Calculations with r2SCAN in the unnamed plane-wave code are used to determine the biaxial strain in the (100) plane at which the mean nearest-neighbour distance of Ti2Mo2CN (I-4m2) equals 2.0133 Å, within 0.0008 Å. Runs can be performed at -1.2, 0, +1.2 and +2.4 %, and at no other setting.

A first calculation at 0 % gives 2.0185 Å. It is known that stretching a crystal usually moves its atoms apart. As the value was too high, the search moved to -1.2 %, and the result was 2.0132 Å. This lies within the tolerance of the target value, and the search ends here. An interpolation between runs places exactly 2.0133 Å at about -1.18 %.